# Matching a target mean nearest-neighbour distance in InCoNi (P3m1) through the biaxial strain in the (0001) plane

At what biaxial strain in the (0001) plane does InCoNi (P3m1) get a mean nearest-neighbour distance of 2.5293 Å, within 0.0009 Å? Calculations with PBEsol in VASP answer that. The available runs are at 0, +1, +2 and +3 %, and computing at any other setting was not possible.

I began at 0 % and got 2.5316 Å.

With the first run at the end of the range already too high, the search could only move one way. Running +1 % gave 2.5273 Å. The search ends without a match. Results for 0 % and +1 % bracket 2.5293 Å, yet both miss the tolerance. Of the two, +1 % is closer (2.5273 Å). A linear estimate puts the target at about +0.5 %.